The study seeks the share of Ca replaced by Sr at which CaCdBr4 (single layer) has a band gap of 3.29 eV, within 0.01 eV. We run PBE in Quantum ESPRESSO 7.5 to find it. Runs are available at 0, 25, 50, 75 and 100 % and at no other setting.

The search begins at 75 %, which gives 3.20 eV.

Since the value falls short of the target and one run gives no direction, we add a run at 50 %. It returns 3.24 eV.

From the last two runs, a linear estimate puts the target at about 19 %. The run at 25 %, the nearest available setting, returns 3.29 eV.

The value is close enough to the target, so the search concludes after three runs.